# Which of the crystals of space group Fmmm that contain cobalt has the wanted degree of spin polarisation near the Fermi level

Which of these 8 crystals of space group Fmmm that contain cobalt reaches a degree of spin polarisation near the Fermi level of 26.0 %? A miss of up to 0.8 % is allowed. We compute the degree of spin polarisation near the Fermi level of one candidate after another, using PBEsol in the unnamed code. We start from known values. Earlier calculations give the mean nearest-neighbour distance listed here for each candidate.

```
candidate  mean nearest-neighbour distance (Å)
Al2Co3Cu3                                 2.49
Al2Co3Au3                                 2.67
Fe2Co3Ni3                                 2.46
Al2Co3Ag3                                 2.65
Al2Co3Pt3                                 2.59
Fe2Co3Pt3                                 2.60
Fe2Co3Pd3                                 2.59
Fe2Co                                     2.42
```

Earlier work on crystals of space group Fmmm that contain cobalt helps here. In those crystals, the degree of spin polarisation near the Fermi level mostly rises as the mean nearest-neighbour distance rises. So we pick candidates accordingly.

First up is Fe2Co3Pd3, with a result of 67.7 %. The result is above the target. We move to Fe2Co, with a smaller mean nearest-neighbour distance of 2.42 Å. Its result is 25.8 %. That matches 26.0 %. The search ends after two runs.